**A crystal with a chosen band gap among crystals that contain tin**

Which of these 9 crystals that contain tin comes to a band gap of 0.84 eV, within 0.04 eV? Each is calculated in turn with WC using GPAW. The candidates and their volumes per atom, as found in earlier calculations, are these:

| candidate | structure | volume per atom (Å³) |
|---|---|---|
| NiCu2Sn | F-43m | 13.39 |
| AuSn | Cmmm | 21.35 |
| SnPbTe2 | P4/mmm | 32.17 |
| CdSnSe2 | P-4m2 | 32.34 |
| NbRhSn | half-Heusler | 19.26 |
| Sr2TiSnO6 | Fm-3m | 12.58 |
| SnC | wurtzite | 15.88 |
| Si3Ge6SnPb2 | P31m | 25.61 |
| SnAs | rock salt | 23.36 |

Earlier results for crystals that contain tin show that those with a larger volume per atom mostly have a smaller band gap. This guides the choice among the candidates. First comes Si3Ge6SnPb2, whose band gap is 0.00 eV. Too low. The next candidate should have a smaller volume per atom, so we take NbRhSn (19.26 Å³). Its result is 0.67 eV. Based on a straight line through the last two values, the target lies at a volume per atom of approximately 17.65 Å³. The closest candidate not yet calculated is SnC (wurtzite), at 15.88 Å³, and its result is 0.94 eV. No crystal meeting the condition was found in three runs. Taken together with the guiding rule, the results narrow the wanted volume per atom to the interval between 15.88 Å³ and 19.26 Å³. The untried candidates all lie outside it, so the search ends. The closest value obtained was 0.94 eV, for SnC (wurtzite).